Calculations with LDA in CP2K were used to determine the biaxial strain in the (100) plane at which VNi2 (Immm) attains a density of 8.80 g/cm³, within 0.01 g/cm³. Within this study, runs can be made at -1.5, -1, -0.5 and 0 % and at no other setting.

At 0 %, the initial calculation yields 8.75 g/cm³. At this stage the result was too low. It is known that stretching a crystal usually lowers its density, so -0.5 % was chosen next, giving 8.80 g/cm³. The target is thus reached at -0.5 %, with 8.80 g/cm³, after two runs.